Finding a crystal with a chosen net spin moment per atom among crystals of space group Pmm2 that contain platinum

Out of 11 crystals of space group Pmm2 that contain platinum, we look for one with a net spin moment per atom of 1.29 μB, within 0.02 μB, and compute the net spin moment per atom one candidate at a time with PBE in FLEUR MaX-R8.1. We take the crystal structures as relaxed beforehand with PBEsol, and compute everything here on top of them. Earlier calculations already give the density of states near the Fermi level of each candidate, so we list them here.

```
candidate    DOS within 0.2 eV of the Fermi level (states/eV per atom)
MnCoPdPt5                                                         1.18
FeCoNiPt                                                          1.00
Mn2CoNi4Pt                                                        1.14
MnNi2Pt                                                           1.05
Mn2FePd4Pt                                                        0.80
Mn2FeCu4Pt                                                        0.57
MnFeNi5Pt                                                         0.76
Fe2Ni2PdPt3                                                       0.87
Mn2Ni4PdPt                                                        0.97
Mn2FeNi4Pt                                                        1.13
CoCu2Pt2Rh                                                        1.15
```

Earlier results for crystals of space group Pmm2 that contain platinum show that those with a higher density of states near the Fermi level mostly have a smaller net spin moment per atom. We use that to pick which candidate to try.

1. We start with MnCoPdPt5, and its net spin moment per atom comes out at 0.81 μB.
2. That is too low, so we pick a crystal with a lower density of states near the Fermi level: Fe2Ni2PdPt3, at 0.87 states/eV per atom, which gives 1.15 μB.
3. If we draw a straight line through the last two points, the target sits near a density of states near the Fermi level of 0.74 states/eV per atom. The closest remaining candidate is MnFeNi5Pt, at 0.76 states/eV per atom, and it gives 1.21 μB.
4. We take a linear estimate through the last two results: a density of states near the Fermi level of about 0.61 states/eV per atom. The best match left is Mn2FeCu4Pt, at 0.57 states/eV per atom, which gives 1.29 μB.

This crystal fits 1.29 μB, and the search ends here after four runs.